Calculations with PET-OMAD-S in UPET are used to find the biaxial strain in the (0001) plane that gives TiSiC2 (P6_3mc) a volume per atom of 11.80 Å³, with a tolerance of 0.03 Å³. Runs are available at -1.5, 0, +1.5 and +3 % and at no intermediate or further settings.

The run at 0 % is the first and gives 11.63 Å³. So far the result is too low. From physics, stretching a crystal usually gives it more volume. Accordingly, +3 % was run next, and it gave 11.95 Å³. The straight line through the two most recent results crosses the target at about +1.6 %. At +1.5 %, the nearest setting available, the result is 11.82 Å³. Since this is close enough to 11.80 Å³, the search is complete.

The runs described above are listed in the following table in order of execution.

```
strain (%),volume per atom (Å³)
0,11.63
3,11.95
1.5,11.82
```